For In3Cu2Ag5 (Pm), we look for the biaxial strain in the (001) plane that brings the in-plane stress to 2.0 GPa, allowing a deviation of 0.2 GPa, and we do so by running PBE calculations in the unnamed plane-wave code. Here the choice is limited: a run can be performed at -3, -1.5, +1.5 and +3 %, and at no other setting.

We begin at −1.5 %, where the calculation yields −1.3 GPa. So far the result is too low. Physics tells us that more stretching needs more tensile stress, and following that hint we move to +3 %, where the value comes out at 1.9 GPa. Since this is within the tolerance of the target, the search ends at this point.